### Mean nearest-neighbour distance of BN (Fmm2) as a function of shear strain between [001] and [100]: locating a target value

The aim is to find the shear strain between [001] and [100] at which the mean nearest-neighbour distance of BN (Fmm2) reaches 1.4254 Å, to within 0.0010 Å. This is answered with GFN1-xTB calculations in tblite 0.8.0. Only the settings 0, +2.25, +4.5 and +6.75 % are available for these runs.

The first run, at +4.5 %, gives 1.4320 Å. Too high so far. A second run, needed to establish the direction, is made at +2.25 % and returns 1.4390 Å. A straight line through the last two runs reaches the target at about +6.6 %. The nearest available setting is +6.75 %, which gives 1.4252 Å. This falls within tolerance, so the search is complete after three runs.